At what share of Co replaced by Mn does CoSn (P6/mmm) reach a maximum atomic spin moment of 2.260 μB, within 0.004 μB? I worked it out with PBEsol calculations in VASP 6.6.1. Runs are only possible at 33.3, 50, 83.3 and 100 %, so I'll stick to those.

I started at 100 % and got 2.251 μB.

A run at one limit of the range gave a value that is too low. The search can only move inward from there. Next comes 83.3 %, with a result of 2.261 μB. This is close enough to 2.260 μB, so no further runs were needed.